Calculations with PET-OMat-S in UPET 0.3.1 search 12 crystals of the Cu3Au type for a longitudinal speed of sound of 2.832 km/s, within 0.100 km/s. One candidate is calculated at a time.

Earlier calculations provide the mean nearest-neighbour distance of all candidates. They are collected in the table below.

\begin{tabular}{lr}
\hline
candidate & mean nearest-neighbour distance (Å) \\
\hline
TaCd3 & 3.04 \\
FeCo3 & 2.50 \\
Cu3Ag & 2.66 \\
TiAl3 & 2.81 \\
CaAg3 & 3.12 \\
Ni3Pt & 2.58 \\
AgMo3 & 2.82 \\
FePt3 & 2.76 \\
Sc3Zn & 3.12 \\
LaSn3 & 3.41 \\
La3Pb & 3.59 \\
LaBi3 & 3.55 \\
\hline
\end{tabular}

The search was guided by earlier results for crystals of the Cu3Au type. In these, the longitudinal speed of sound is mostly lower where the mean nearest-neighbour distance is larger.

First, Cu3Ag is tried. It gives a longitudinal speed of sound of 4.329 km/s.

The result is too high. The next crystal, TaCd3, has a larger mean nearest-neighbour distance of 3.04 Å. It yields 3.866 km/s.

This lies above the target. A larger mean nearest-neighbour distance is needed. LaSn3 has 3.41 Å and gives 3.567 km/s.

The value is too high. The search moves to a larger mean nearest-neighbour distance. La3Pb, with 3.59 Å, gives 2.857 km/s.

This crystal is therefore the one sought.